Which of 14 crystals that contain zirconium has a formation energy of −1.566 eV/atom (tolerance 0.100 eV/atom)? Candidates are evaluated sequentially with optB86b-vdW in VASP 6.6.1.

From earlier calculations, the candidates have the following volumes per atom:

| candidate | structure | volume per atom (Å³) |
|---|---|---|
| ZrVW | Imma | 17.3 |
| ZrV2H4 | I4_1/a | 8.3 |
| ZrHfO4 | R-3m | 10.9 |
| ZrTi | P-3m1 | 19.9 |
| ZrGe | rock salt | 20.4 |
| Zr2Ge2SnC | P3m1 | 21.6 |
| ZrHfRe2Si2 | P-62m | 15.9 |
| ZrZn | CsCl type | 18.2 |
| ZrGeO4 | R-3m | 10.2 |
| ZrN | NiAs type | 12.0 |
| ZrNbO4 | R-3m | 10.6 |
| ZrN | rock salt | 12.0 |
| ZrN | WC type | 12.3 |
| Zr5C2N3 | P-6m2 | 12.7 |

Candidates are ordered using a trend found earlier for crystals that contain zirconium, in which a larger volume per atom mostly goes with a higher formation energy. For ZrN (rock salt), the first candidate, the calculated formation energy is −1.991 eV/atom. The value falls short of the target. Zr5C2N3, whose volume per atom is larger at 12.7 Å³, is calculated next. It gives −1.071 eV/atom. The next candidate, ZrN (WC type), has a smaller volume per atom of 12.3 Å³, chosen because the last result was too high. Its result is −1.600 eV/atom. ZrN (WC type) meets the target with −1.600 eV/atom (target −1.566 eV/atom), after three runs.